Finding the biaxial strain in the (010) plane at which Ti3TaAl8 (Imm2) reaches a target volume per atom

At which biaxial strain in the (010) plane does the volume per atom of Ti3TaAl8 (Imm2) come to 15.82 Å³, within 0.04 Å³? This was determined from PBEsol calculations in VASP. Only the settings -2, -1, 0, +1 and +2 % are accessible in the present set of runs.

We started at +2 %, which gives 16.02 Å³. At this stage the result was too high. It is known that stretching a crystal usually gives it more volume, so +1 % was chosen next, giving 15.82 Å³. No further settings were tried, as this value falls within the tolerance. The search thus required two runs.